WSe2 (P6_3/mmc): biaxial strain in the (0001) plane required for a given minimum direct gap

At which biaxial strain in the (0001) plane does the minimum direct gap of WSe2 (P6_3/mmc) come to 2.89 eV, within 0.02 eV? This is determined by calculations with PBE0 in PySCF. All structures were first relaxed with PBE+D3(BJ) and then used as input. The search is confined to -2, -1, 0 and +1 %, since runs are possible at these settings only.

Starting at −1 %, the result is 3.06 eV. The result lies above the target. A second run at +1 % is made to find the direction and yields 2.76 eV. Fitting a straight line to the last two results puts the target near +0.1 %. A run at 0 %, the nearest available setting, yields 2.90 eV. This is within tolerance of the target, and the search ends.